## Maximum zone-centre phonon frequency without LO shift among crystals that contain silicon

The search looks among 10 crystals that contain silicon for one with a maximum zone-centre phonon frequency without LO shift of 305.09 cm⁻¹ ± 20.00 cm⁻¹. Candidates are calculated one by one with HISS in the unnamed code.

Earlier calculations give the mean nearest-neighbour distance of each candidate, listed below.

| candidate | mean nearest-neighbour distance (Å) |
|---|---|
| Re3Si (Pm-3n) | 2.4727 |
| HfTa2SiC4 (P3m1) | 2.0037 |
| BaMgSi3 (I-4m2) | 2.8045 |
| Sr2SiO4 (I4/mmm) | 2.0157 |
| Nb2NiSi2 (Immm) | 2.3964 |
| Cd2SiO4 (I4/mmm) | 1.9113 |
| Hf2SiGeO8 (I-4m2) | 1.7439 |
| Pt4SiGe (P4/mmm) | 2.4642 |
| Pd4SiGe (P4/mmm) | 2.4615 |
| Be2Si (antifluorite) | 2.2820 |

For crystals that contain silicon, earlier results indicate that the maximum zone-centre phonon frequency without LO shift is mostly lower where the mean nearest-neighbour distance is larger. The choice of candidates follows this trend. First, Sr2SiO4 is calculated. Its maximum zone-centre phonon frequency without LO shift is 651.99 cm⁻¹. Since the value is above the target, the next candidate has a larger mean nearest-neighbour distance: Re3Si at 2.4727 Å, giving 314.96 cm⁻¹. With this result the crystal in question is found, after two runs.